I looked for the strain along [11-20] under uniaxial stress at which W2TeSe3 (P3m1) has an effective hole mass of 1.06 mₑ, allowing 0.01 mₑ either way, and used optB88-vdW in CP2K 2026.2 for every run. The available settings are -3, -2, -1 and 0 %. No runs are possible between or beyond these values.

I began with a run at 0 % and got 0.99 mₑ. My first run used a setting at one end of the available range, and its value was already too low. That left only the settings on one side, so I ran -1 % next, which gave 1.02 mₑ. A linear estimate from the last two runs points to about -2.3 %. I used -2 %, the closest available setting, and it gave 1.06 mₑ. Since this lies within the tolerance, no further runs were needed. The search took three runs in total.